To find the pressure at which the lattice parameter c of ZnHgTeS (P3m1) comes to 6.945 Å within 0.010 Å, we ran Stillinger-Weber calculations in LAMMPS. Only the settings 0, 1.5, 3, 4.5 and 6 GPa were available for the runs.

Starting at 0 GPa, we obtained 7.121 Å. Because pressure usually shortens the lattice parameters and the last result was too high, the next setting followed directly: 1.5 GPa. Its run gave 7.061 Å.

A straight line through the last two runs reached the target at about 4.4 GPa. The nearest available setting was 4.5 GPa, which gave 6.938 Å. This was close enough to 6.945 Å, which ended the search after three runs.